This search looks for a crystal among 11 films that contain iodine whose ionisation energy comes to 5.59 eV, to within 0.10 eV. Each is calculated in turn with HSE06 in VASP. Geometry came from a prior PBEsol relaxation.

Earlier calculations supply band gap for all candidates, listed below.

```json
[
  {"candidate": "Sr2IN(11-20)", "crystal structure": "R-3m", "film": "7.9 Å", "band gap (eV)": 1.638},
  {"candidate": "Sr2ICl3(010)", "crystal structure": "–", "film": "13 Å, I at the surface", "band gap (eV)": 4.919},
  {"candidate": "AgBiPI(11-20)", "crystal structure": "R3m", "film": "4.1 Å", "band gap (eV)": 1.317},
  {"candidate": "AgIO4(100)", "crystal structure": "I-42m", "film": "10.4 Å", "band gap (eV)": 1.772},
  {"candidate": "Cu5I2Cl3(110)", "crystal structure": "–", "film": "9 Å, I at the surface", "band gap (eV)": 2.015},
  {"candidate": "NaI(110)", "crystal structure": "rock salt", "film": "4.5 Å", "band gap (eV)": 4.431},
  {"candidate": "Cs2WI2Cl4(110)", "crystal structure": "–", "film": "7 Å, I at the surface", "band gap (eV)": 0.318},
  {"candidate": "Cs2PtI2Br4(110)", "crystal structure": "–", "film": "8 Å, I at the surface", "band gap (eV)": 1.748},
  {"candidate": "KNa2I3(001)", "crystal structure": "–", "film": "10 Å, Na at the surface", "band gap (eV)": 4.494},
  {"candidate": "Cs2KI3(001)", "crystal structure": "–", "film": "10 Å, Cs at the surface", "band gap (eV)": 4.527},
  {"candidate": "CsPbI3(010)", "crystal structure": "Pnma", "film": "9.5 Å", "band gap (eV)": 3.499}
]
```

Guide for the selection: in earlier results for films that contain iodine, band gaps and ionisation energies mostly rise together.

First candidate: NaI(110). Ionisation energy: 6.51 eV. Result too high. Next candidate CsPbI3(010), band gap 3.499 eV, smaller than before. Result 6.20 eV. Straight-line estimate for band gap: 1.665 eV. Of the remaining crystals, Sr2IN(11-20) (1.638 eV) comes closest. Result 3.27 eV. The result is below target, so Cu5I2Cl3(110), with a larger band gap of 2.015 eV, is next. It gives 5.43 eV. After four runs, the search stops here. The trend in the results and the search rule place the wanted band gap between 2.015 eV and 3.499 eV, and no untried crystal has a value there. The nearest was Cu5I2Cl3(110)'s, at 5.43 eV.